This search covers 10 crystals of space group R3m and targets an elastic constant C11 of 107.5 GPa within 10.0 GPa. The elastic constant C11 is calculated for each candidate in turn, with MACE-MPA-0 in MACE 0.3.16.

The table below lists the mean nearest-neighbour distance for every candidate, taken from earlier calculations.

| candidate | mean nearest-neighbour distance (Å) |
|---|---|
| YSc2Ga2N5 | 2.22 |
| MgSnSeC | 2.26 |
| Al4GaBiAs4 | 2.49 |
| TaWSiC | 2.25 |
| Al4InSb5 | 2.70 |
| Mg3Cd4O7 | 2.09 |
| HfVCN | 2.16 |
| CoNi3Ag4 | 2.66 |
| TaNb3CO3 | 2.22 |
| SrCu3AuSb2 | 2.76 |

We are guided by a trend from earlier results for crystals of space group R3m: a larger mean nearest-neighbour distance mostly comes with a lower elastic constant C11.

The first result, for CoNi3Ag4, is 215.8 GPa. The result is above the target. Next is SrCu3AuSb2, with a larger mean nearest-neighbour distance of 2.76 Å, giving 109.4 GPa. This crystal fits the search, and no further candidates need to be checked.